**Volume per atom target across crystals that contain oxygen**

Target: volume per atom of 11.23 Å³, tolerance 0.20 Å³, among 9 crystals that contain oxygen. Volume per atom is computed per candidate, using PBEsol in VASP. Mean atomic mass is already known for all candidates:

```
candidate    structure  mean atomic mass (u)
Sn2OF2        P4_2/nmc                  58.3
ZrTiPb2O6       P4/mmm                  64.9
Na2TiCrO6       P4/mmm                  24.2
ScInCu2O4         P312                  43.9
Y3ClO4          P4/mmm                  45.8
NaLiBi2O6          R32                  54.4
Sc3TiAl2O9      P4/mmm                  25.4
SrLi2TaNbO7       Cmmm                  40.6
TiSnO3          P2_1/m                  42.9
```

For crystals that contain oxygen, a higher mean atomic mass has mostly gone with a larger volume per atom in earlier results. That trend steers the selection.

Starting with ScInCu2O4, the volume per atom comes out as 13.19 Å³. The result is above target, so Sc3TiAl2O9, with a lower mean atomic mass of 25.4 u, is next. It gives 10.06 Å³. The result is below target, so SrLi2TaNbO7, with a higher mean atomic mass of 40.6 u, is next. It gives 11.74 Å³. After three runs, the search stops here. The trend in the results and the search rule place the wanted mean atomic mass between 25.4 u and 40.6 u, and no untried crystal has a value there. The nearest was SrLi2TaNbO7's, at 11.74 Å³.